We look among 12 films that contain niobium for one whose density of states near the Fermi level is 0.313 states/eV per atom, to within 0.020 states/eV per atom. Each candidate is calculated separately with r2SCAN in VASP.

For every candidate, the mean nearest-neighbour distance is available from earlier calculations. They are listed below.

| candidate | crystal structure | film | mean nearest-neighbour distance (Å) |
|---|---|---|---|
| TaNbRu2(110) | P4/mmm | 4.3 Å | 2.6167 |
| NbMo(110) | CsCl type | 11.3 Å | 2.7440 |
| TaNb3O8(010) | Cmmm | 3.5 Å | 1.9642 |
| TaNbC(11-20) | P3m1 | 7.8 Å | 2.1190 |
| TaNbN2(11-20) | P-6m2 | 8.8 Å | 2.1495 |
| TiNbC2(110) | P4/mmm | 4.4 Å | 2.1296 |
| NbIrSi(001) | Pnma | 14.5 Å | 2.4840 |
| NbW(010) | Cmmm | 6.8 Å | 2.7471 |
| HfNbO4(100) | P-42_1m | 7.2 Å | 1.9406 |
| Nb2Mo3(110) | I4/mmm | 9.0 Å | 2.6753 |
| ZrTiNbN3(010) | Imm2 | 8.8 Å | 2.1462 |
| NbC(001) | rock salt | 8.9 Å | 2.1389 |

The choice is guided by earlier results for films that contain niobium, in which a larger mean nearest-neighbour distance mostly meant a higher density of states near the Fermi level.

TaNb3O8(010) first. Its density of states near the Fermi level is 0.531 states/eV per atom. Too high. So next a crystal with a smaller mean nearest-neighbour distance: HfNbO4(100), whose mean nearest-neighbour distance is 1.9406 Å. It gives 0.300 states/eV per atom. This crystal meets the condition, and the search ends here.